## Finding the strain along [0001] under uniaxial stress that gives Ga3InO6 (R3) a chosen band gap

PBEsol calculations in VASP are used to find the strain along [0001] under uniaxial stress at which the band gap of Ga3InO6 (R3) equals 2.094 eV to within 0.007 eV. Runs are available at -1.5, -0.75, 0, +0.75 and +1.5 % and at no other settings.

Starting at 0 %, we get a result of 2.132 eV. That is above the target. To learn which way to go we need a second point, and at +1.5 % the result is 2.073 eV. Drawing a straight line through the last two points puts the target near +0.97 %. We run the closest available setting, +0.75 %, and obtain 2.106 eV. We therefore have to stop without a setting that meets the target. The results for +0.75 % and +1.5 % bracket the target of 2.094 eV, but both miss the tolerance. +0.75 % comes closest, giving 2.106 eV. A straight line between the two results crosses the target at about +1.02 %.